### Adjusting the volume per atom of CoNi2S4 (spinel) by pressure

Using PBEsol in the unnamed code, we look for the pressure at which CoNi2S4 (spinel) reaches a volume per atom of 13.098 Å³, allowing a deviation of 0.050 Å³. It is worth keeping in mind that the runs are limited to a fixed set of settings, namely 0, 4, 8 and 12 GPa.

A first calculation at 4 GPa yields 13.724 Å³. As pressure lowers the volume per atom, and the present value is too high, the search moves towards 12 GPa. With this setting we obtain 13.129 Å³. This agrees with the target within the tolerance, which concludes the search.